GaAs (wurtzite): adjusting the pressure to set the density

Runs with PET-OMAD-S in UPET 0.3.1 were used to locate the pressure at which the density of GaAs (wurtzite) equals 5.276 g/cm³ to within 0.020 g/cm³. We can run the calculations at 0, 1.5, 3, 4.5 and 6 GPa and at no other setting.

A first calculation at 6 GPa returns 5.713 g/cm³. So far the value is too high. The next setting follows from the fact that pressure raises the density, which points to 4.5 GPa. Its result is 5.622 g/cm³. A linear estimate from the last two points puts the target near -1.2 GPa. The closest setting that can be run is 0 GPa, and it gives 5.287 g/cm³. That result is within the tolerance of the target, which ends the search.